# The mean nearest-neighbour distance of Sc3InN4 (R-3m) as a function of strain along [0001] under uniaxial stress

At which strain along [0001] under uniaxial stress does the mean nearest-neighbour distance of Sc3InN4 (R-3m) reach 2.2394 Å, within 0.0009 Å? We answered this with calculations using PBEsol in VASP. The available runs are restricted to -4.5, -3, -1.5 and 0 %, and intermediate settings were not computed.

The first run, at 0 %, gives 2.2462 Å.

The value so far is too high, and since stretching a crystal usually moves its atoms apart, the next run moved to −1.5 %, which gave 2.2399 Å. This is within the tolerance, which ends the search after two runs.